Using VASP 6.6.1 with PBEsol, we search for the strain along [001] under uniaxial stress at which the volume per atom of Zr4HfN5 (I4/m) equals 11.59 Å³ within 0.01 Å³. Calculations can only be run at the following settings: -1.5, -1, -0.5 and 0 %.

A first run at 0 % yields 11.71 Å³.

At this stage the value is too high. We know that stretching a crystal usually gives it more volume, so we move to -1 % and obtain 11.63 Å³.

A straight line through the last two runs reaches the target at about -1.50 %. The nearest available setting is -1.5 %, which gives 11.59 Å³.

That is within the tolerance, so the search finishes after three runs.